## Workflow record: density of ZrCo2SnH6 (Amm2) controlled by biaxial strain in the (001) plane

At which biaxial strain in the (001) plane would the density of ZrCo2SnH6 (Amm2) come to 6.585 g/cm³, within 0.010 g/cm³? This was determined by PBEsol calculations in VASP. Calculations could be carried out only at -1.6, -0.8, 0, +0.8 and +1.6 %.

Starting at -0.8 %, the calculated value was 6.619 g/cm³. The run left the value too high. As stretching a crystal usually lowers its density, the setting was moved to +0.8 %, and the result was 6.510 g/cm³. Following a straight line through the last two points, the target was expected at about -0.30 %. The next run, at 0 %, gave 6.564 g/cm³. The workflow stopped without success. Neither -0.8 % nor 0 %, adjacent among the available settings, gave a result within the tolerance, although the target of 6.585 g/cm³ lay between them. 0 % was the closer, giving 6.564 g/cm³. A linear estimate put the matching setting at about -0.31 %.